### Finding a target band gap among crystals that contain fluorine

Among 14 crystals that contain fluorine, I looked for one with a band gap of 3.25 eV to within 0.20 eV, running SCAN in VASP on one candidate after the other. The crystal structures were relaxed with r2SCAN beforehand, and these calculations use those geometries. The following list gives the mean atomic mass of each candidate, known in advance.

<table>
<tr><th>candidate</th><th>structure</th><th>mean atomic mass (u)</th></tr>
<tr><td>Hg2SnF6</td><td>P-62m</td><td>70</td></tr>
<tr><td>MgAl2N2F2</td><td>F-43m</td><td>21</td></tr>
<tr><td>Ag4OF</td><td>P2/m</td><td>78</td></tr>
<tr><td>CaCdBiF</td><td>P4/nmm</td><td>95</td></tr>
<tr><td>Mg2SnF6</td><td>P-62m</td><td>31</td></tr>
<tr><td>KBe2BO3F2</td><td>R32</td><td>17</td></tr>
<tr><td>KNb4O5F</td><td>P4/mmm</td><td>46</td></tr>
<tr><td>Tl3GeF7</td><td>P4/mbm</td><td>74</td></tr>
<tr><td>HfVF6</td><td>Fm-3m</td><td>43</td></tr>
<tr><td>Ag2F</td><td>CdI2 type</td><td>78</td></tr>
<tr><td>VInAgF6</td><td>F-43m</td><td>43</td></tr>
<tr><td>Rb2KAsClF5</td><td>I4mm</td><td>42</td></tr>
<tr><td>Zn2SnF6</td><td>P-62m</td><td>40</td></tr>
<tr><td>Cs2PdF6</td><td>Fm-3m</td><td>54</td></tr>
</table>

The choice follows a trend seen in earlier results for crystals that contain fluorine: those with a higher mean atomic mass mostly have a smaller band gap. The search begins with Cs2PdF6, which gives 2.91 eV. That is too low, so the next pick has a lower mean atomic mass: KNb4O5F, with 46 u. It gives 0.00 eV. Against the rule of thumb, KNb4O5F took the value further from the target. Clearly the mean atomic mass does not decide everything, and the search continues. To bring the value up, the next candidate has a lower mean atomic mass: KBe2BO3F2 (17 u). The result is 6.90 eV. The straight line through the two most recent results crosses the target at a mean atomic mass of about 32 u. Mg2SnF6, at 31 u, is the closest candidate left and gives 4.43 eV. A linear estimate from the last two points places the target near a mean atomic mass of 38 u. The nearest candidate left is Zn2SnF6 (40 u), which gives 3.23 eV. This is close enough to 3.25 eV, and the search ends here after five runs.